## Searching crystals of space group Pm for a given effective electron mass

Aim: among 11 crystals of space group Pm, find one with an effective electron mass of 0.33 mₑ, within 0.02 mₑ. Candidates are calculated one by one with PBE in Quantum ESPRESSO.

The table lists the minimum direct gap for each candidate, taken from earlier calculations.

```
candidate    minimum direct gap (eV)
ScAl2BN4                       3.213
BaZn4Pb7S12                    1.610
La2YScO6                       3.630
Si2GePbO8                      0.751
Sc2AlGaN4                      2.685
Si2PbN4                        0.805
AlIn5P6                        0.744
ZrGe3O8                        3.261
Ga2In4AsP5                     0.313
ZrTi3O8                        3.091
Y2AlGaIn2N6                    1.371
```

Earlier results for crystals of space group Pm show that those with a larger minimum direct gap mostly have a larger effective electron mass. This guides the choice here, though the rule is drawn from crystals of space group Pm only.

First candidate: Y2AlGaIn2N6. It gives 0.16 mₑ. Since the value is too low, BaZn4Pb7S12 is chosen for its larger minimum direct gap of 1.610 eV. Its result is 0.30 mₑ. That is too low, so next comes a crystal with a larger minimum direct gap: Sc2AlGaN4, at 2.685 eV. It gives 0.34 mₑ. Having found the crystal that meets the target, the search stops after three runs.